**Selection by effective hole mass within a set of crystals of space group I4/mmm**

The aim was to find, among 14 crystals of space group I4/mmm, a crystal whose effective hole mass equals 2.09 mₑ to within 0.07 mₑ. Each candidate was calculated in turn using PBEsol in VASP. Earlier calculations provide the minimum direct gap of each candidate. These are collected in the following table.

| candidate | minimum direct gap (eV) |
|---|---|
| Rb2CaH4 | 3.1 |
| Ca2GeO4 | 3.7 |
| Ag5BrCl4 | 2.2 |
| YSc2GaN4 | 0.4 |
| Mg3Br4F2 | 3.3 |
| KAgO | 1.7 |
| Cs5Sr2Sb3 | 0.4 |
| Rb3Ca2Cl7 | 5.1 |
| Cs2RbI3 | 3.8 |
| Ba5Se4O | 1.3 |
| Ba2HfSe4 | 0.5 |
| Hf2Pb3O7 | 2.0 |
| Ca2HfO4 | 3.8 |
| Th2SeN2 | 1.7 |

Earlier data for crystals of space group I4/mmm suggest that the minimum direct gap and the effective hole mass vary together: where the minimum direct gap is larger, the effective hole mass is mostly larger as well. The choice of candidates followed this pattern.

The first candidate, YSc2GaN4, gave an effective hole mass of 0.40 mₑ.

To raise the value, a candidate with a larger minimum direct gap was selected. Cs2RbI3, with 3.8 eV, gave 1.15 mₑ.

With the result below the target, the search moved to Rb3Ca2Cl7, whose minimum direct gap is larger at 5.1 eV, and obtained 2.11 mₑ.

As the value lies within the tolerance, this is the crystal sought, found after three runs.